Which of 15 crystals of three elements has a formation energy of 1.3385 eV/atom, within 0.1000 eV/atom? We calculated the formation energy with LDA in VASP, one candidate at a time. The known values of the mean atomic mass for the candidates are given in the following table.

| candidate | structure | mean atomic mass (u) |
|---|---|---|
| Nb2Al3Ir | P6_3/mmc | 76.50 |
| Cd2HgF6 | Immm | 59.93 |
| Zn4SeO7 | F-43m | 37.71 |
| TiVO4 | P2_1/c | 27.13 |
| HfSiC2 | P3m1 | 57.65 |
| Ga5PbP4 | R3m | 67.97 |
| Al3SbN4 | P-43m | 32.34 |
| TiWC | I-4m2 | 81.24 |
| GePb6C5 | P3m1 | 114.66 |
| HfTi3N4 | P-6m2 | 47.26 |
| In2SbN | P-4m2 | 91.35 |
| ZrSiO4 | I4_1/amd | 30.55 |
| CdAgSb | half-Heusler | 114.01 |
| Al3Ga4As7 | Cm | 63.16 |
| GaIn2P3 | Cm | 65.38 |

Earlier results establish a tendency within crystals of three elements: those with a higher mean atomic mass mostly have a higher formation energy. The candidates were chosen with this in mind.

1. The first candidate, HfSiC2, gives a formation energy of -0.0520 eV/atom.
2. With the value below the target, the search moved to In2SbN, a crystal with a higher mean atomic mass (91.35 u), which gives 0.1327 eV/atom.
3. The value lies below the target. The next candidate, GePb6C5, has a higher mean atomic mass of 114.66 u and gives 1.3518 eV/atom.

This agrees with the target of 1.3385 eV/atom within the tolerance, so this crystal is the one sought, identified after three runs.